Searching crystals that contain gallium for a target effective electron mass

Using PBEsol in VASP, I calculate the effective electron mass of 13 crystals that contain gallium one at a time until one gives 0.8 mₑ within 0.1 mₑ. I list below the band gap of each candidate, as known from earlier calculations.

| candidate | structure | band gap (eV) |
|---|---|---|
| ZnGaCuS3 | Cm | 0.60 |
| ScGaAg2S4 | I-42m | 1.33 |
| La2AlGaO6 | I4/m | 3.46 |
| YGa4BN6 | P3m1 | 1.58 |
| ScGaP2O8 | P-4 | 5.02 |
| Sc2GaBiO6 | Cm | 2.09 |
| Y3Al4GaO12 | R3 | 3.58 |
| GaIn3Hg2Se8 | C2 | 0.60 |
| ScGa2InS6 | R3 | 1.21 |
| RbGaO2 | Fd-3m | 2.58 |
| AlGa6As7 | R3m | 0.54 |
| Mg2Zn4Ga3InO12 | Pm | 0.86 |
| YSc3Ga2N6 | Cm | 1.94 |

I chose candidates with this in mind: among crystals that contain gallium, earlier results show that the effective electron mass is mostly larger where the band gap is larger. My first calculation is for ScGa2InS6 and gives 0.4 mₑ. That is too low, so I take a crystal with a larger band gap next: RbGaO2, with 2.58 eV. It gives 0.3 mₑ. The result for RbGaO2 moved away from the target, against the rule of thumb, so the band gap is not all that counts. I continue the search. To bring the value up, I pick ScGaP2O8, with a larger band gap (5.02 eV), and get 0.7 mₑ. This is the crystal I was looking for.